The aim here is to find the share of La replaced by Lu at which the volume per atom of LaAlO3 (cubic perovskite) equals 10.433 Å³ to within 0.070 Å³. The calculations use MACE-MPA-0 as implemented in MACE. Calculations are available only at 0, 25, 50, 75 and 100 %.

The initial run is made at 0 % and gives 11.101 Å³.

A value that is too high at the extreme setting of the range leaves only one direction open. The search continued with 50 % and obtained 10.460 Å³. This meets the target 10.433 Å³ within the tolerance, and no further run is needed.